At which biaxial strain in the (010) plane does the density of TaNb5P6 (Imm2) reach 7.357 g/cm³, within 0.020 g/cm³? Calculations with PET-OMAD-S in UPET answer this. Runs can only be done at -2.4, -1.2, 0, +1.2 and +2.4 %. Nothing in between is available.

Starting at +1.2 %, the calculation returns 7.303 g/cm³.
We know that stretching a crystal usually lowers its density. With the value so far too low, the next setting to try is −1.2 %. It gives 7.493 g/cm³.
A straight line through the last two runs reaches the target at about +0.5 %. The nearest available setting is 0 %, which gives 7.396 g/cm³.
Settings 0 % and +1.2 % are neighbours, and their results enclose 7.357 g/cm³. Both miss the tolerance. The best available choice is 0 %, giving 7.396 g/cm³, while a straight line between the two results crosses the target at about +0.5 %.